You want to know what share of Ca replaced by Ba brings the bulk modulus of CaS (rock salt) to 48.83 GPa, give or take 0.80 GPa. I find out with PBEsol in VASP. Keep in mind that the setup allows 0, 25, 50, 75 and 100 % and nothing else.

At 25 %, the first run comes out at 56.00 GPa. That is too high, and one run does not tell me which way to go, so I make a second run at 50 %. It gives 52.10 GPa. The linear estimate from the last two runs puts the target at about 71 %. At 75 %, the closest setting I can use, the value is 49.17 GPa. This meets the target 48.83 GPa within the tolerance, so no further runs are needed.